### Searching crystals that contain gallium for a wanted shear modulus

We looked for a crystal with a shear modulus of 39.91 GPa, give or take 2.00 GPa, among 13 crystals that contain gallium. Candidates were calculated one by one with PBE in VASP. Earlier calculations give the mean nearest-neighbour distance of each candidate, listed below.

\begin{tabular}{lrr}
\hline
candidate & structure & mean nearest-neighbour distance (Å) \\
\hline
Al3Ga2Sb2As3 & Cm & 2.5214 \\
Ga2In3Sb2As3 & R3m & 2.6313 \\
GaH2F & P4/mmm & 1.7868 \\
Mn6Ga2CN & P4/mmm & 2.0446 \\
GaAs & R-3m & 2.4905 \\
Ga2BAs3 & P3m1 & 2.2857 \\
ScGaCu2O4 & P-3m1 & 1.9114 \\
GaBP2 & P3m1 & 2.0900 \\
Cs2NaGaF6 & Fm-3m & 2.2426 \\
Al2GaInSb4 & Cm & 2.7105 \\
Ga5As2P3 & R3m & 2.4072 \\
AlGaPN & Pmm2 & 2.0838 \\
Al2GaSb2As & Pm & 2.5810 \\
\hline
\end{tabular}

Earlier results for crystals that contain gallium show that those with a larger mean nearest-neighbour distance mostly have a lower shear modulus. This helps decide which candidate to try next.

1. The first candidate is Al2GaInSb4, with a shear modulus of 26.06 GPa.
2. Since that is too low, we pick Al2GaSb2As, whose mean nearest-neighbour distance is smaller at 2.5810 Å. Its result is 31.81 GPa.
3. The last two results, joined by a straight line, point to a mean nearest-neighbour distance near 2.3986 Å. Of the remaining crystals, Ga5As2P3 fits best (2.4072 Å). Its result is 46.58 GPa.
4. A linear estimate from the last two results points to a mean nearest-neighbour distance of about 2.4857 Å. The closest remaining candidate is GaAs, at 2.4905 Å, and it gives 37.98 GPa.

That matches the target of 39.91 GPa, so the search ends here.